## Ni3Pt (Cu3Au type): volume per atom as a function of pressure

Which pressure gives Ni3Pt (Cu3Au type) a volume per atom of 12.09 Å³? The tolerance is 0.02 Å³. Runs with PBE in Quantum ESPRESSO 7.5 settle this. Each run must use one of the settings 0, 2, 4 and 6 GPa.

The search starts at 0 GPa. The value there is 12.20 Å³. The value so far is too high. It is known that pressure lowers the volume per atom. The next setting is chosen on the side this points to. That setting is 2 GPa. It gives 12.09 Å³. This value counts as a match for the target of 12.09 Å³. The search ends here.